Selecting one of the point defects in crystals that contain boron by its defect formation energy

This experiment searches 12 point defects in crystals that contain boron for a defect formation energy of 2.679 eV, with a tolerance of 0.300 eV. The defect formation energy of each candidate is obtained separately with PBEsol in the unnamed plane-wave code.

Earlier calculations give the following values of outward shift of the neighbours for the candidates.

```
candidate  crystal structure                                                                 defect  mean outward shift of neighbours (Å)
BN                  wurtzite                                            N vacancy, cell of 35 atoms                                  0.03
LuYB4C4                 P4/m                                     Y-on-Lu antisite, cell of 40 atoms                                  0.01
Fe6Ge2B                P-62m                                    Fe-on-Ge antisite, cell of 27 atoms                                  0.01
MoB2                P6_3/mmc                                           Mo vacancy, cell of 47 atoms                                 −0.04
Co9Ge4B2               I-42m                                            B vacancy, cell of 29 atoms                                 −0.01
FeNiB                   Ima2                                            B vacancy, cell of 23 atoms                                 −0.01
ThTiB4                  Cmmm                                           Th vacancy, cell of 23 atoms                                  0.01
AlBSbAs                   P1                             Al vacancy (site 3 of 4), cell of 47 atoms                                 −0.33
Lu2AlGaB8               Amm2                       Ga-on-B antisite (site 2 of 5), cell of 24 atoms                                  0.21
AlB2AsP2                  Cm  Al vacancy, +3% biaxial strain in the (10-10) plane, cell of 23 atoms                                 −0.25
MoB4                    Immm                                            B vacancy, cell of 39 atoms                                  0.09
TiNbB2                  Amm2                              B vacancy (site 2 of 2), cell of 27 atoms                                  0.15
```

Earlier results for point defects in crystals that contain boron show that those with a larger outward shift of the neighbours mostly have a higher defect formation energy. This guides the choice of candidates.

The B vacancy in Co9Ge4B2 is calculated first, giving a defect formation energy of 2.189 eV.

This is too low, so a crystal with a larger outward shift of the neighbours is taken next: the Y-on-Lu antisite in LuYB4C4, with 0.01 Å. It gives −0.310 eV.

For the Y-on-Lu antisite in LuYB4C4 the value moved in the wrong direction. The outward shift of the neighbours is thus not the only factor, and further candidates are calculated. Since the value lies below the target, the Ga-on-B antisite in Lu2AlGaB8 is chosen for its larger outward shift of the neighbours of 0.21 Å. Its result is 3.881 eV.

Estimate (straight line through the last two results): outward shift of the neighbours about 0.15 Å. Nearest remaining: the B vacancy in TiNbB2 (0.15 Å). Result: 3.534 eV.

Above target. Next: the B vacancy in MoB4, smaller outward shift of the neighbours (0.09 Å). Result: 2.519 eV.

This is the crystal that was sought, and the search ends.